Searching among crystals that contain tungsten for a given formation energy

The task was to find which of 14 crystals that contain tungsten had a formation energy of -0.367 eV/atom, within 0.020 eV/atom. The formation energy was calculated with PET-OMAD-S in UPET for one candidate at a time. The following table gives the volume per atom of the candidates, which had been calculated earlier.

| candidate | structure | volume per atom (Å³) |
|---|---|---|
| W3MoSi8 | P2/m | 13.3 |
| TiWSeS | P3m1 | 15.0 |
| WMo4 | Fmmm | 15.4 |
| W4Mo3 | I4/mmm | 15.5 |
| TaW | Cmme | 16.6 |
| AlWN2 | P-6m2 | 9.5 |
| ZrTiW2C4 | C2/m | 10.7 |
| Pt3W2Ge | Cm | 15.0 |
| TaWSi4 | P4/mmm | 13.9 |
| TaW3Si8 | P2/m | 13.6 |
| WSiGe | Cmmm | 14.1 |
| Ta3VW2C6 | P-6 | 11.2 |
| ReW6Mo | P2/m | 15.5 |
| WN | P6_3/mmc | 10.0 |

For crystals that contain tungsten, earlier results had shown that a larger volume per atom mostly went with a higher formation energy. The next candidate was chosen with this in mind.

1. The first calculation was for WMo4, and the result was 0.000 eV/atom.
2. Since the result was above the target, I moved to a smaller volume per atom and took Ta3VW2C6 (11.2 Å³). This gave -0.045 eV/atom.
3. The value was too high. The next candidate therefore had a smaller volume per atom: AlWN2, with 9.5 Å³, which gave -0.571 eV/atom.
4. A linear estimate based on the last two results gave a volume per atom of about 10.2 Å³. The closest remaining candidate, WN at 10.0 Å³, gave -0.374 eV/atom.

Since this was close enough to -0.367 eV/atom, this crystal was the one looked for and the search ended after four runs.